At which volume per atom the band gap of C (diamond) reaches 4.61 eV, within 0.03 eV, is determined below by a series of BLYP calculations in VASP. The available runs are restricted to the settings 5.332, 5.785, 5.823, 6.012 and 6.518 Å³.

The first run, at 5.823 Å³, gives 4.41 eV. The result lies below the target. To establish the direction, a second calculation is carried out at 5.785 Å³, which yields 4.42 eV.

A linear estimate from the last two runs places the target near 5.063 Å³. The closest setting available, 5.332 Å³, yields 4.63 eV. This lies within the tolerance, and the search is complete after three runs.